For Al5InN6 (P3m1), the pressure is sought at which the lattice parameter a comes to 3.1502 Å (within 0.0050 Å). Calculations with PBEsol in VASP were used for this. Calculations can be carried out at 0, 5, 10, 15 and 20 GPa only.

The initial run was done at 0 GPa and yields 3.1747 Å. The value so far is too high. Since pressure usually shortens the lattice parameters, the next run uses 5 GPa, which gives 3.1479 Å.

With this, the tolerance is satisfied and the search was stopped. Interpolating between the runs, a value of exactly 3.1502 Å is estimated at about 4.57 GPa.